It is to be determined at which biaxial strain in the (0001) plane the mean nearest-neighbour distance of GaN (wurtzite) reaches 1.9855 Å, within 0.0008 Å. This is answered by calculations with LAK in VASP. Calculations can be performed only at 0, +0.8, +1.6 and +2.4 %.

The first run is made at 0 % and gives 1.9685 Å. So far the result is too low. It is known that stretching a crystal usually moves its atoms apart. The search is therefore moved to +0.8 %, and 1.9780 Å is obtained. From a linear estimate based on the last two results, the target is expected near +1.43 %. The closest setting that can be used is +1.6 %, where 1.9812 Å is obtained. The last two runs are joined by a straight line, which meets the target at roughly +2.67 %. A run at +2.4 %, the nearest available setting, yields 1.9849 Å. The target is thereby met within the tolerance, so no further runs are made.